## Identifying which of the crystals of four elements meets a set formation energy

Among 14 crystals of four elements, a crystal with a formation energy of -2.5681 eV/atom, within 0.0900 eV/atom, was sought. Candidates were calculated one after another using PBE in Quantum ESPRESSO 7.5. Values of mean nearest-neighbour distance for each candidate, taken from earlier calculations, were as follows.

```
candidate,structure,mean nearest-neighbour distance (Å)
MgHg2Te2Se,I-4m2,2.78
TaNbAu2S6,Pmc2_1,2.39
ScAlGa2N4,R3m,2.13
Y2Sc2InN5,I4/mmm,2.28
YScIn2O6,P-3m1,2.15
NaLaW2O8,I-4,1.93
TiNbRhMo,F-43m,2.74
CaHfAl2O6,Imm2,1.95
ScGaInN3,I4mm,2.13
MgZn2CdO4,Amm2,2.01
Zr4Ti3TaSi8,Pm,2.55
HfMoPbO6,F-43m,2.04
Cs2Zn3TeN2,P6/mmm,2.50
ZrRuMo4N6,P3m1,2.16
```

For crystals of four elements, earlier results indicated that formation energy mostly rose with mean nearest-neighbour distance, with a larger mean nearest-neighbour distance giving a higher formation energy. Candidates were chosen accordingly. Starting with Cs2Zn3TeN2, the result was -0.1651 eV/atom. The value was too high. The search moved to a smaller mean nearest-neighbour distance with NaLaW2O8 (1.93 Å), which gave -2.5323 eV/atom. This crystal met the tolerance, and the search ended with it. In total, two runs were made.